**Target lattice parameter a for Cs2LiSbI6 (Fm-3m): search over pressure**

The aim is to find the pressure at which the lattice parameter a of Cs2LiSbI6 (Fm-3m) reaches 11.28 Å, within 0.03 Å. This is determined by calculations with WC in SIESTA. Calculations are available only at the following settings: 0, 1.5, 3 and 6 GPa.

The first run, at 0 GPa, gives 11.70 Å.

It is known that pressure usually shortens the lattice parameters. As the value was too high, the search moved to 3 GPa, and the result was 11.27 Å.

The deviation from the target is within the tolerance. The search therefore ends.